Effective electron mass across crystals that contain indium

The aim is an effective electron mass of 0.169 mₑ, within 0.010 mₑ, among 13 crystals that contain indium. Each candidate gets its own PBE+D3 calculation in CP2K. Before these calculations, all crystal structures had been relaxed with PBE.

From earlier runs, the band gap of each candidate is as follows.

```
candidate    structure  band gap (eV)
AlGaIn2S6           Cm          1.058
Al3GaIn2As6         Cm          0.498
AlInO3              Cc          2.180
GaInS3              Cm          0.851
AlInBAs2P       C222_1          0.512
Al2Ga2InAs5         Cm          0.497
AlInO3             R3c          2.301
AlInO3            R-3c          2.022
Al3Ga2InN6          Cm          2.024
Ga2In3P5         I-4m2          0.693
LiInO2            R-3m          2.191
Al2InN3             Cm          1.722
Al2Ga3InN6          Cm          1.618
```

Among crystals that contain indium, a larger band gap has mostly gone with a larger effective electron mass in earlier results, so the choice is made with that in mind.

For Ga2In3P5, the first candidate, the calculated effective electron mass is 0.057 mₑ. Too low. Next is Al2Ga3InN6, which has a larger band gap (1.618 eV), giving 0.182 mₑ. With the value too high, AlGaIn2S6 comes next for its smaller band gap of 1.058 eV, and it gives 0.166 mₑ. Close enough to 0.169 mₑ. This crystal is the one, found after three runs.